Goal: find the thickness of a film with (101) faces that brings the work function of Ti2Pd (I4/mmm) to 3.487 eV, give or take 0.010 eV. Method: r2SCAN+SOC, code: the unnamed code. The crystal structures were relaxed beforehand with r2SCAN, not with the method used for these values. Only 5.9, 8.8, 11.8 and 14.7 Å are available as settings for a run.

The first run, at 14.7 Å, gives 3.236 eV. Because the first run already used an extreme setting and its value was too low, the search can only move in one direction. We tried 8.8 Å next, which gives 3.247 eV. The value moved toward the target but did not reach it, so we push on to 5.9 Å. The result is 3.488 eV. The run at 5.9 Å gives 3.488 eV, within tolerance. We needed three runs to get there.